## Among films that contain gallium, one with the right ionisation energy

Which of 9 films that contain gallium has an ionisation energy of 5.120 eV, within 0.050 eV? To find out, the ionisation energy is calculated with WC in SIESTA 5.4.2, one candidate at a time. Before these calculations, the crystal structures were relaxed with PBE. From earlier calculations, the band gap of each candidate is already known:

```
candidate,crystal structure,film,band gap (eV)
GaIn4Bi5(100),I-4m2,4.8 Å,0.631
Ga5Sb4As(100),Imm2,4.3 Å,1.100
Ga4InAs5(100),Imm2,6.2 Å,0.424
AlGaInP3(010),Cm,6.0 Å,0.608
Ga2InAs3(11-20),P3m1,6.3 Å,0.442
GaIn2As2N(100),Imm2,5.9 Å,0.675
SrGa2H2(11-20),P-3m1,4.4 Å,0.310
Al2Ga3P5(11-20),R3m,3.9 Å,2.017
Al2Ga2AsP3(010),Cm,7.8 Å,1.662
```

Within films that contain gallium, earlier results link a larger band gap to a higher ionisation energy in most cases. That link steers the choice.

The first candidate is GaIn4Bi5(100), with an ionisation energy of 4.316 eV.

The value falls short, which calls for a larger band gap. Next comes Ga5Sb4As(100), with 1.100 eV, and it yields 4.853 eV.

The result lies below the target. We move to a crystal with a larger band gap, Al2Ga2AsP3(010) (1.662 eV), and get 5.466 eV.

The search ends without a match. Going by the results so far and the rule that steered the search, the crystal sought should have a band gap between 1.100 eV and 1.662 eV, yet none of the untried candidates falls in that range. The closest result came from Ga5Sb4As(100), at 4.853 eV.